**Setting the maximum atomic spin moment of VGaTe4 (P2/m) by means of pressure**

Runs with PBE+D3(BJ) in the unnamed plane-wave code are used to find the pressure at which VGaTe4 (P2/m) reaches a maximum atomic spin moment of 0.98 μB. A deviation of up to 0.01 μB is accepted. Calculations are available only at 0, 1, 2 and 3 GPa.

Run 1 is at 0 GPa and gives 1.16 μB. The first run used an extreme setting. Its value was too high. Only settings on one side remain. The next run uses 2 GPa. It gives 1.02 μB. The straight line through the last two points gives 2.6 GPa. The nearest possible setting is 3 GPa. There the value is 0.98 μB. This is within the tolerance. The search ends here.